At which biaxial strain in the (0001) plane does the strain normal to the plane of TiPbSeC (R3m) reach -1.030 %, within 0.100 %? I ran rev-vdW-DF2 calculations in VASP to find out. Calculations were possible at -1.5, -0.75, +0.75 and +1.5 %, and at no other settings.

Starting at -1.5 % gives 0.928 %.

The value so far is too high. Since a crystal that is stretched in a plane usually gets thinner across it, the next run goes to -0.75 %, which gives 0.502 %.

A linear estimate gives about +1.95 %. The closest available setting is +1.5 %, with -1.078 %.

So +1.5 % it is, with -1.078 %, close enough to -1.030 %. That took three runs.